### Finding the biaxial strain in the (11-20) plane that gives LiSbO3 (R-3) a chosen mean nearest-neighbour distance

For LiSbO3 (R-3), the question is which biaxial strain in the (11-20) plane gives a mean nearest-neighbour distance of 1.995 Å within 0.002 Å. It is answered with PBE calculations, run in VASP. For this question the available settings are -4.5, -3, -1.5 and 0 %. No other values can be computed.

The result of the first run, at 0 %, is 2.020 Å.

Here the value is too high, and stretching a crystal usually moves its atoms apart. This points to −3 % as the next setting, which yields 1.999 Å.

The last step went the right way but not far enough, so the next run is at −4.5 %, further on. It gives 1.990 Å.

Between −4.5 % and −3 %, two neighbouring settings, the result passes the target of 1.995 Å, yet neither run lands within the tolerance. The best available setting is −3 %, which gives 1.999 Å. Joining the two results with a straight line suggests about −3.7 %.